The task is to find, among 13 crystals of three elements, one whose formation energy is -2.92 eV/atom, within 0.09 eV/atom. Candidates are calculated one after another with RPA@r2SCAN in VASP. The geometries were taken from an earlier relaxation with r2SCAN. The table below gives the known mean atomic mass of every candidate.

\begin{tabular}{lrr}
\hline
candidate & structure & mean atomic mass (u) \\
\hline
BaPH & R3m & 56.4 \\
AlCo2Ge2 & P-3m1 & 58.0 \\
TiSiO4 & I-4m2 & 23.3 \\
AgPtMo2 & Pmm2 & 123.7 \\
ScSiO & R-3m & 29.7 \\
CaNiO2 & P4/mmm & 32.7 \\
Hf3InN4 & Pm-3m & 88.3 \\
Ta2RuW & Heusler & 161.7 \\
NbAl5Ir2 & I4/mmm & 76.5 \\
NiBiO3 & cubic perovskite & 63.1 \\
NbWMo2 & F-43m & 117.2 \\
GaCuO2 & R-3m & 41.3 \\
AlCu2W & P4/mmm & 84.5 \\
\hline
\end{tabular}

For crystals of three elements, earlier results show that the formation energy is mostly higher where the mean atomic mass is higher. We let this guide the search. For ScSiO, the first crystal calculated, the formation energy is -2.21 eV/atom. The last value is too high. A lower mean atomic mass points to TiSiO4, at 23.3 u, which gives -2.96 eV/atom. This crystal meets the target, and the search ends after two runs.